### Screening crystals of three elements by minimum direct gap

The aim is to find which of 11 crystals of three elements has a minimum direct gap of 1.2 eV to within 0.2 eV. Candidates are taken one at a time and calculated with PBEsol+D3(BJ) in Quantum ESPRESSO 7.5. All structures used here were first relaxed with r2SCAN.

The mean atomic mass is known beforehand for all candidates and is given in the following table.

| candidate | mean atomic mass (u) |
|---|---|
| Ga4CO4 (Cmc2_1) | 39.4 |
| Si2N2O (Cmc2_1) | 20.0 |
| MgZn5Se6 (Pmm2) | 68.8 |
| Mg3ZnSe4 (P-43m) | 56.8 |
| CaPbO3 (I4/mcm) | 59.1 |
| Ga3InN4 (P3m1) | 47.5 |
| Ga5As3P2 (Imm2) | 63.5 |
| RbAsF6 (R-3) | 34.3 |
| MgCdTe2 (R3m) | 98.0 |
| ZnI2O6 (P2_1) | 46.1 |
| CaSO4 (Cmcm) | 22.7 |

In crystals of three elements, as earlier results show, the minimum direct gap mostly decreases as the mean atomic mass becomes higher. This served as our guide in the search.

Our first candidate, RbAsF6, gives a minimum direct gap of 5.6 eV.

To bring the value down, we take MgZn5Se6, which has a higher mean atomic mass (68.8 u). This gives 1.3 eV.

Since this crystal meets the target, we stop here.